## Pressure needed to reach a target volume per atom in SnTe (rock salt)

At which pressure does the volume per atom of SnTe (rock salt) reach 27.6 Å³, within 0.5 Å³? This is answered here by calculations with r2SCAN in the unnamed plane-wave code. For this question, results exist at -2, 0, 9, 22.5 and 30 GPa only.

The first run, at −2 GPa, gives 34.0 Å³. The value so far is too high. Since pressure lowers the volume per atom, the next setting to try is 9 GPa, which gives 27.9 Å³. This is within the tolerance, so the search ends here.